Finding the biaxial strain in the (0001) plane at which RbVCl3 (P6_3/mmc) reaches a given density

The density of RbVCl3 (P6_3/mmc) should reach 2.947 g/cm³, within 0.006 g/cm³. The biaxial strain in the (0001) plane needed for this is found from MACE-MPA-0 calculations in MACE 0.3.16. Calculations are available only at the following settings: 0, +0.75, +1.5 and +2.25 %.

Starting at 0 %, the value comes out as 3.024 g/cm³. It is known that stretching a crystal usually lowers its density. As the value is too high, the search moves to +0.75 % and obtains 2.988 g/cm³.

A straight line through the two latest runs gives about +1.60 %. Rounded to the nearest setting, +1.5 %, the run yields 2.949 g/cm³. The result meets the target of 2.947 g/cm³ within the tolerance, so no further run is needed. The search took three runs.

The runs appear in the table below in the order in which they were carried out.

```
strain (%)  density (g/cm³)
0                     3.024
0.75                  2.988
1.5                   2.949
```